**TaMoS4 (P-6m2): finding the pressure that gives the wanted lattice parameter a**

The task is to find the pressure that brings the lattice parameter a of TaMoS4 (P-6m2) to 3.199 Å, within 0.003 Å. Calculations with PBE+D3(BJ) in VASP answer it. We restrict the search to 0, 1.5, 3 and 6 GPa, since the setup allows runs at these settings only.

We begin with a run at 0 GPa, which gives 3.227 Å. The result so far is too high. Since pressure usually shortens the lattice parameters, the search moves to 3 GPa, which gives 3.198 Å. This lies within the tolerance, and the search closes after two runs. If we interpolate between the runs, exactly 3.199 Å falls at about 2.90 GPa.